With PBEsol in GPAW, the formation energy of 11 crystals that contain strontium is calculated in turn to find one within 0.1000 eV/atom of −2.9181 eV/atom. Earlier calculations give the mean nearest-neighbour distance of each candidate:

| candidate | mean nearest-neighbour distance (Å) |
|---|---|
| SrSnS3 (Pnma) | 2.6284 |
| CsSrCl3 (Cmcm) | 2.9698 |
| SrCa3O4 (C2/m) | 2.3869 |
| SrIn3 (Cu3Au type) | 3.3629 |
| SrZrZn4Sb4 (P2/m) | 2.7298 |
| SrCaScVO6 (I-4) | 2.0200 |
| SrTi2SnO6 (P4/mmm) | 2.1105 |
| BaSrPb2HF7 (Amm2) | 2.4603 |
| SrMgSe2 (P4/mmm) | 2.9524 |
| BaSrLaRuO6 (R3) | 2.1256 |
| Sr2MgB2Se6 (C2/m) | 2.2210 |

The choice is guided by earlier results for crystals that contain strontium: where the mean nearest-neighbour distance is larger, the formation energy is mostly higher as well.

The first candidate is BaSrLaRuO6, with a formation energy of −2.4180 eV/atom.

This is more than the target, which points toward a smaller mean nearest-neighbour distance. SrCaScVO6, with 2.0200 Å, gives −3.0126 eV/atom.

This crystal is the one looked for, found after two runs.